Be (hcp): thickness of a film with (11-20) faces required for a target work function

The aim is the thickness of a film with (11-20) faces that brings the work function of Be (hcp) to 3.052 eV, within 0.020 eV. Calculations with PBEsol in GPAW answer this. All crystal structures were relaxed beforehand with PBE. Calculations are available only at 3.4, 6.8, 10.2 and 13.6 Å.

We start at 13.6 Å, which gives 2.964 eV. The first run, at the limit of the available settings, gave too low a value. Only the settings on one side are left, and 6.8 Å is tried next: 3.101 eV. With the target between the values at 6.8 Å and 13.6 Å, the next run is at the intermediate setting 10.2 Å. It gives 3.042 eV. The result matches the target of 3.052 eV within tolerance, and no further runs are needed.